Finding the pressure that gives ZrTaNb4N6 (C2/m) a target mean nearest-neighbour distance

For ZrTaNb4N6 (C2/m), the pressure is sought at which the mean nearest-neighbour distance comes to 2.179 Å (within 0.001 Å). Calculations with PBEsol in VASP were used for this. Only a fixed set of settings can be used for the runs, namely 0, 2.5, 5 and 7.5 GPa.

At 5 GPa, a value of 2.168 Å is obtained.

The value so far is too low. Since pressure usually brings the atoms closer together, the next run uses 0 GPa, which gives 2.179 Å.

This falls within the tolerance, so the search is complete after two runs.